The question for this part of the work was at what pressure the lattice parameter a of ScGaN2 (R-3m) comes to 3.05 Å, within 0.01 Å. We answered it with PBEsol calculations in VASP 6.6.1. Our runs are restricted to 0, 4, 8 and 16 GPa, which means any answer must come from among these points.

We began at 0 GPa and obtained 3.11 Å. The value obtained so far was too high, and since pressure usually shortens the lattice parameters, the search moved to 4 GPa, which gave 3.09 Å. The direction was right but the step was too small, so the following run went further, to 8 GPa, where we found 3.07 Å. The last step went in the right direction but not far enough, so we continued further to 16 GPa, which gave 3.05 Å. This lies within the tolerance, so the search ended here after four runs.